### Finding a crystal with a set formation energy among crystals that contain tantalum

The question is which of 12 crystals that contain tantalum has a formation energy of -0.637 eV/atom, within 0.050 eV/atom. I answer it by calculating the candidates one after another with PBE+rVV10L in VASP 6.6.1.

The candidates are listed below with their known values of mean atomic mass.

\begin{tabular}{lrr}
\hline
candidate & structure & mean atomic mass (u) \\
\hline
Ta2Co3Ru3 & Pmmm & 105.24 \\
TaS2 & R3m & 81.69 \\
TaW2Mo & P4/mmm & 161.15 \\
Ta2Al3Ru3 & Pmmm & 93.26 \\
TaCoNiRu & F-43m & 99.91 \\
Ta2Nb3 & R-3m & 128.12 \\
TaReMoP3 & P-6 & 92.67 \\
TaNbN2 & P-6m2 & 75.47 \\
TaNbP2 & P-6m2 & 83.95 \\
TaVN2 & Pmm2 & 64.98 \\
Ta2Ni3Ru3 & Pmmm & 105.15 \\
TiTaW2 & P4/mmm & 149.12 \\
\hline
\end{tabular}

I used a trend from earlier results for crystals that contain tantalum. Those with a higher mean atomic mass mostly also have a higher formation energy.

The first candidate is TaCoNiRu, with a formation energy of -0.027 eV/atom. Since the result is too high, I moved to TaVN2, whose mean atomic mass is lower at 64.98 u. The result is -1.212 eV/atom. From a linear estimate over the last two runs, the mean atomic mass should be about 81.93 u. The closest remaining candidate is TaS2 at 81.69 u, which gives -1.124 eV/atom. The value is too low. So the next pick is Ta2Al3Ru3, whose mean atomic mass is higher, at 93.26 u. It gives -0.420 eV/atom. A straight line through the last two results puts the target at a mean atomic mass of about 89.69 u. Of the remaining candidates, TaReMoP3 comes nearest (92.67 u), and it gives -0.630 eV/atom. This is the crystal I was looking for, so the search ends after five runs.